**Finding a crystal with a chosen Debye temperature among crystals of space group P3m1**

The aim is to find, among 13 crystals of space group P3m1, one with a Debye temperature of 236 K within 10 K. Candidates are calculated one at a time with r2SCAN in GPAW.

For each candidate, previous calculations provide the mean nearest-neighbour distance, as shown below.

\begin{tabular}{lr}
\hline
candidate & mean nearest-neighbour distance (Å) \\
\hline
Zn2Hg2SeS3 & 2.419 \\
AlIn2Sb3 & 2.747 \\
GeSiC2 & 1.883 \\
AlGaInP3 & 2.393 \\
Zn2Cd2SeS3 & 2.417 \\
Si5Sn & 2.390 \\
HgZnTe2 & 2.697 \\
InAlSb2 & 2.713 \\
Al2SbAs & 2.533 \\
AlGaInAs3 & 2.482 \\
Sn3TeSeS & 2.900 \\
Zn3HgSe2S2 & 2.393 \\
AlGaInSb3 & 2.683 \\
\hline
\end{tabular}

Among crystals of space group P3m1, a larger mean nearest-neighbour distance has in earlier results mostly gone with a lower Debye temperature. The search makes use of this.

For the first candidate, Sn3TeSeS, the Debye temperature is found to be 196 K. As the value is below the target, AlIn2Sb3 is tried next, having a smaller mean nearest-neighbour distance (2.747 Å). It yields 230 K. The crystal therefore meets the requirement, and the search stops after two runs.